### Searching crystals that contain titanium for a chosen maximum zone-centre phonon frequency without LO shift

We ask which of 12 crystals that contain titanium has a maximum zone-centre phonon frequency without LO shift of 180.3 cm⁻¹, within 20.0 cm⁻¹. The maximum zone-centre phonon frequency without LO shift is calculated with SevenNet-l3i5 in SevenNet, one candidate at a time.

Earlier calculations give the mean nearest-neighbour distance of each candidate, as listed in the following table.

```
candidate,structure,mean nearest-neighbour distance (Å)
TiGe3O6,P4/mmm,2.03
ZrTiO4,Cmmm,2.01
TiBiO3,cubic perovskite,2.14
TiNbRu2,P4/mmm,2.69
TiNbAl2Ru4,R-3m,2.63
Ca3ZrTi2O9,P-3m1,2.07
NaLaTiO4,I4mm,2.07
TiZnCS,R3m,2.08
HfTi2NbO8,Cmmm,2.01
Ti3Sn,Cu3Au type,2.95
LaTi2BiO6,P4/mmm,2.13
Sr2HfTiO6,Amm2,2.09
```

Among crystals that contain titanium, a larger mean nearest-neighbour distance has mostly gone together with a lower maximum zone-centre phonon frequency without LO shift in earlier results, and the search makes use of this.

1. For LaTi2BiO6, the first candidate, the calculated maximum zone-centre phonon frequency without LO shift is 645.0 cm⁻¹.
2. Being above the target, this result leads us to TiNbRu2, which has a larger mean nearest-neighbour distance of 2.69 Å. The calculation returns 239.5 cm⁻¹.
3. This is too high, so a crystal with a larger mean nearest-neighbour distance is chosen next: Ti3Sn, with a mean nearest-neighbour distance of 2.95 Å. It gives 186.7 cm⁻¹.

This crystal is therefore the one being looked for, and the search stops.